GaAl3N4 (P-4m2): setting change in volume per atom by pressure

Target for GaAl3N4 (P-4m2): change in volume per atom of -4.522 %, tolerance 0.300 %. The setting varied is pressure. Calculations use PBEsol in SIESTA. We can compute at 5, 10, 15 and 20 GPa, and at no setting in between.

First run at 5 GPa gives -2.413 %.
Run one sat at the edge of the available settings and came out too high. With one side left to search, 10 GPa is next. Result: -4.570 %.
The target is met within tolerance after two runs. No further runs.